Which of 13 crystals that contain sulfur had an effective electron mass of 0.459 mₑ, within 0.020 mₑ? To find out, we calculated the effective electron mass of one candidate at a time, using PBE+D3 in CP2K. Before these calculations, the crystal structures had been relaxed with PBE+D3(BJ). The following table shows the band gap for each candidate, taken from earlier calculations.

| candidate | structure | band gap (eV) |
|---|---|---|
| SnS2 | CdI2 type | 1.1 |
| Sb4Te3S3 | Cm | 0.5 |
| In6Se5S | Cm | 0.3 |
| Au2SO4 | Fddd | 0.9 |
| Ga8Te3Se3S2 | Cm | 0.6 |
| Sn4Se7S | Pm | 0.4 |
| In2SeS | R3m | 0.5 |
| GaInSeS | R3m | 0.8 |
| Sb4S4I3Br | Pm | 1.4 |
| Ga3InS4 | P3m1 | 1.2 |
| Bi2Sb2Te2Se3S | Pm | 0.5 |
| SiS2 | P2_1/c | 2.9 |
| Na2SO4 | Fddd | 5.2 |

Among crystals that contain sulfur, a larger band gap had mostly gone together with a larger effective electron mass in earlier results. This pattern helped us decide which candidate to try.

We started with Sn4Se7S. Its effective electron mass was 0.277 mₑ. The last value was too low, so we looked for a larger band gap. With 1.4 eV, Sb4S4I3Br fit, and it gave 0.344 mₑ. A straight line through the last two results gave about 3.1 eV for the band gap we needed. The closest candidate still available was SiS2, at 2.9 eV, and it gave 0.554 mₑ. At this point the search stopped without a match. Based on the results so far and the rule that guided the search, the crystal we wanted should have had a band gap between 1.4 eV and 2.9 eV, but none of the untried candidates fell in that range. The closest result came from SiS2, with 0.554 mₑ.